This search covers 9 crystals of three elements. The target is a minimum direct gap of 5.552 eV, within 0.100 eV. We run G0W0@r2SCAN in VASP for one candidate at a time. We did not relax the structures with the same method. The relaxation was done before, with r2SCAN.

For every candidate, the mean atomic mass is known in advance. Here it is.

| candidate | structure | mean atomic mass (u) |
|---|---|---|
| HfZnO3 | R-3 | 58 |
| SnPbO3 | cubic perovskite | 75 |
| TiInAu | half-Heusler | 120 |
| BaWS4 | I4_1/a | 75 |
| Si3SnO8 | Cmmm | 28 |
| Li2ZrF6 | P-31m | 24 |
| AlGa2P3 | I-4m2 | 43 |
| GaSbO4 | C2/m | 43 |
| ZnGeO3 | R-3 | 37 |

Earlier results for crystals of three elements show a pattern. Those with a higher mean atomic mass mostly have a smaller minimum direct gap. This guides our choice.

1. Candidate 1 is GaSbO4. We get a minimum direct gap of 3.929 eV.
2. The result is too low. Next comes a crystal with a lower mean atomic mass. We take Li2ZrF6 (24 u) and get 11.193 eV.
3. We draw a straight line through the last two results. It points to a mean atomic mass of about 39 u. The closest remaining crystal is ZnGeO3 (37 u). Its result is 4.962 eV.
4. The result is too low, so we go to a lower mean atomic mass. The next candidate is Si3SnO8 (mean atomic mass 28 u). We get 6.314 eV.

Result of the search: none. The wanted crystal should have a mean atomic mass above 28 u and below 37 u. This follows from the search rule and the results so far. But no candidate we have not yet tried is in that range. The closest we got was 4.962 eV, for ZnGeO3.